Among 17 crystals of two elements, a crystal with an effective electron mass of 0.27 mₑ, within 0.02 mₑ, is sought. Candidates are calculated one after the other with PBEsol in Quantum ESPRESSO 7.5. Earlier calculations provide the minimum direct gap of every candidate, as shown below.

| candidate | minimum direct gap (eV) |
|---|---|
| SnO2 (C222_1) | 2.2 |
| SiSe2 (P4_12_12) | 2.0 |
| KCl (rock salt) | 5.1 |
| ZnS (P3m1) | 2.1 |
| SrTe (rock salt) | 2.3 |
| HgF2 (fluorite) | 0.7 |
| Ta3N5 (Cmcm) | 1.4 |
| SiO2 (Ima2) | 6.0 |
| Sn3N4 (Fd-3m) | 0.5 |
| SiO2 (P4_12_12) | 5.6 |
| GeSe2 (P3_121) | 1.1 |
| ZrO2 (P3_121) | 4.8 |
| Si13Ge (Cm) | 0.8 |
| Mg3P2 (P-3m1) | 1.8 |
| TiO2 (C2/m) | 3.0 |
| PdAs2 (C2/c) | 0.5 |
| BeF2 (P3_121) | 8.5 |

Among crystals of two elements, a larger minimum direct gap has mostly been found together with a larger effective electron mass in earlier results. The choice of the next candidate is guided by this.

A first calculation was made for Mg3P2, giving 0.33 mₑ. Since the result was too high, GeSe2 was chosen next for its smaller minimum direct gap of 1.1 eV. A value of 0.47 mₑ was obtained. With GeSe2, the result moved in the wrong direction, contrary to the rule of thumb. The minimum direct gap alone is evidently not decisive, and the search was carried on. Since the result was too high, Sn3N4 was chosen next for its smaller minimum direct gap of 0.5 eV. A value of 0.09 mₑ was obtained. The linear estimate based on the last two results is a minimum direct gap of about 0.8 eV. Since Si13Ge, with 0.8 eV, comes nearest among the remaining candidates, it was chosen, and 0.26 mₑ was found. This is the crystal that was looked for, and no further candidates are examined. In total, four runs were required.